# Matching a target maximum zone-centre phonon frequency without LO shift in Co2AuSn (P4/mmm) through the biaxial strain in the (100) plane

To find the biaxial strain in the (100) plane at which the maximum zone-centre phonon frequency without LO shift of Co2AuSn (P4/mmm) comes to 235.88 cm⁻¹ (within 1.00 cm⁻¹), I ran PET-OMat-S calculations in UPET. Settings other than -2, -1, 0, +1 and +2 % could not be run, so only those values are covered.

Starting at +1 %, the result is 217.23 cm⁻¹.
That is too low, and one run doesn't show which way to go, so the second run is at −1 %. It gives 229.09 cm⁻¹.
Linearly, the last two runs point to about −2.1 %. I used −2 %, the nearest setting, and got 235.96 cm⁻¹.
That matches 235.88 cm⁻¹ within tolerance, so the search is done.